**Finding the biaxial strain in the (001) plane that gives KF (rock salt) a prescribed band gap**

The band gap of KF (rock salt) is to be brought to 9.13 eV, with a tolerance of 0.02 eV, by varying the biaxial strain in the (001) plane. All values are obtained from PBE0@PBE calculations in GPAW 26.7.0. The geometries were taken from an earlier relaxation carried out with r2SCAN. It is assumed that runs are possible at 0, +0.8, +1.6 and +2.4 % and at no other settings.

A first run is made at 0 %, and a value of 9.18 eV is obtained.

The value from the first run, made at a limiting setting, is too high. The search is thus confined to one side, and +0.8 % is tried next, giving 9.10 eV. The target 9.13 eV lies between the results for the neighbouring settings 0 % and +0.8 %, but neither result falls within the tolerance. The closest is obtained with +0.8 %, namely 9.10 eV. A straight line between the two results reaches the target at about +0.50 %.